Finding a given density among crystals of space group P2/m

Which of 10 crystals of space group P2/m has a density of 6.51 g/cm³, within 0.40 g/cm³? I calculated the density for one candidate at a time, using r2SCAN in GPAW 26.7.0. For every candidate, the mean atomic mass is known in advance:

| candidate | mean atomic mass (u) |
|---|---|
| VCuBr2F | 58.66 |
| CoNiRu2Si8 | 45.37 |
| TaNbW2C4 | 86.20 |
| LiGa2Ag | 63.56 |
| VCuCl2F | 40.88 |
| TiRe7 | 168.92 |
| NiIrRu2Si8 | 56.48 |
| CaGa2C2 | 40.71 |
| InCu7O4 | 51.97 |
| TiTaNb2C4 | 57.83 |

In earlier results for crystals of space group P2/m, the density was mostly higher where the mean atomic mass was higher. I took this as the guide for the search.

First candidate: TiRe7, giving 18.94 g/cm³. Since the value is too high, the next choice is LiGa2Ag, whose mean atomic mass is lower at 63.56 u. The result is 6.56 g/cm³. This is the crystal in question. The search is finished after two runs.